At what biaxial strain in the (001) plane does the mean nearest-neighbour distance of AlPS4 (P-42c) reach 2.099 Å, within 0.001 Å? We answer this with calculations using PBE+D3(BJ) in VASP. Only the following settings are available for runs: 0, +1, +2 and +3 %.

We begin at +3 % and obtain 2.110 Å. Because stretching a crystal usually moves its atoms apart, a result that is too high points toward +2 %. Running at +2 %, we obtain 2.106 Å. From a straight line through the last two points we estimate +0.3 %. The closest setting available is 0 %, giving 2.099 Å. That is within the tolerance, and the search is complete.